The question is which of 13 crystals that contain beryllium has a band gap of 1.48 eV, to within 0.30 eV. The band gap is calculated for one candidate at a time with r2SCAN in VASP. Known values of mean atomic mass for all candidates:

```
candidate,structure,mean atomic mass (u)
ZnBe2F6,C222,21.93
TiBeTeC,I2_12_12_1,49.12
Zn3BeS4,R3m,41.67
Zn3Be2HgS6,P3m1,50.59
Be4TeSe7,F-43m,59.70
Be2SiSnSb4,I-4,81.48
BeAl2P2S,P-6m2,26.16
Be4TeSe3,P-43m,50.07
NaBeP,P6_3/mmc,20.99
BeCd3TeSe3,P3m1,88.84
ZnBeS2,P-4m2,34.63
BeS,P4_2/mnm,20.54
BeO,rock salt,12.51
```

Previous results suggest that, for crystals that contain beryllium, the band gap is mostly smaller where the mean atomic mass is higher. Candidates are picked with this in mind. A first run on Be2SiSnSb4 returns a band gap of 0.23 eV. That is too low, so a crystal with a lower mean atomic mass is next: Zn3Be2HgS6, whose mean atomic mass is 50.59 u. It gives 1.35 eV. This crystal is the one sought, and the search ends.